Which of these 8 crystals of four elements has a minimum direct gap of 0.968 eV, give or take 0.100 eV? We work through them one by one with vdW-DF-cx runs in VASP. The crystal structures were relaxed beforehand with PBEsol. The mean atomic mass of each candidate is already known:

| candidate | structure | mean atomic mass (u) |
|---|---|---|
| SiGe3Sn2N8 | Cm | 42.5 |
| La2TaSbO8 | Cm | 59.0 |
| CsCNO | Pnma | 43.7 |
| CsGeI2F | Pm | 95.7 |
| CaTi2PbO6 | P4/mmm | 43.9 |
| CsGeI2Br | Pmm2 | 107.8 |
| Sr2TaAlO6 | P4/mmm | 47.9 |
| Na2PNO6 | Pm | 18.7 |

The choice is guided by earlier results for crystals of four elements, where a higher mean atomic mass mostly came with a smaller minimum direct gap.

Starting with SiGe3Sn2N8: 1.162 eV. The last result is above the target, so the search moves to a higher mean atomic mass. Sr2TaAlO6, with 47.9 u, gives 1.700 eV. The result for Sr2TaAlO6 goes against the guide, so there is more at play than mean atomic mass. We keep going. Since the value exceeds the target, the next candidate is CsGeI2F, whose mean atomic mass is higher at 95.7 u. Its result is 0.946 eV. That settles it: this is the crystal we were looking for.